Task: find which of 11 crystals of three elements has a density of 4.2 g/cm³, within 0.1 g/cm³. Density calculated one candidate at a time with SevenNet-l3i5 in SevenNet.

Mean atomic mass of each candidate, already known:

\begin{tabular}{lrr}
\hline
candidate & structure & mean atomic mass (u) \\
\hline
ZrTiSi4 & F222 & 41.9 \\
NaFeO2 & C2/m & 27.7 \\
Sc2CdS4 & I-4 & 47.2 \\
SrAu2As2 & P4/nmm & 126.3 \\
AgBiO2 & R-3m & 87.2 \\
ZrTi2C & Cmmm & 49.7 \\
ScNbO4 & P-4m2 & 33.6 \\
Mn3InC & Pm-3m & 58.3 \\
Cd4CCl4 & I4/mmm & 67.1 \\
NaCuO2 & P4/mmm & 29.6 \\
YTlS2 & R-3m & 89.4 \\
\hline
\end{tabular}

Earlier results for crystals of three elements show that a higher mean atomic mass mostly goes with a higher density. This guides the choice of candidates here.

ZrTiSi4 first. Result 4.5 g/cm³. Above target, so lower mean atomic mass next: ScNbO4, mean atomic mass 33.6 u, gives 5.1 g/cm³. Away from the target with ScNbO4, contrary to what mean atomic mass suggested. Continuing the search. As the value exceeded the target, NaFeO2, whose mean atomic mass is lower at 27.7 u, was calculated next and gave 4.2 g/cm³. Accepted as the crystal looked for. Total: three runs.